The aim is to find the biaxial strain in the (001) plane at which the minimum direct gap of PbTiO3 (P4mm) reaches 1.876 eV, within 0.020 eV. Calculations with PBEsol in VASP are used to answer this. Only the settings 0, +0.8, +1.6 and +2.4 % were available for the runs.

The search begins at 0 %, with a result of 2.183 eV. The opening run sat at one end of the available settings, and the value it produced was too high. The remaining candidates all lie on one side, so +1.6 % comes next. Its result is 1.870 eV. This meets the target of 1.876 eV within the tolerance, so the search stops after two runs.